Goal: find the strain along [001] under uniaxial stress that gives Sn4SeS7 (Cm) a volume per atom of 21.975 Å³, to within 0.010 Å³. Method: LDA in CP2K. The available settings are -2, -1, 0, +1 and +2 %. No other values can be run.

At -1 %, the first run gives 21.786 Å³. We try +1 % next, because the value is too low and stretching a crystal usually gives it more volume. The run gives 21.918 Å³. From the last two runs, a linear estimate gives about +1.9 %. The closest setting we can use is +2 %. This gives 21.981 Å³. Close enough. The search stops after three runs.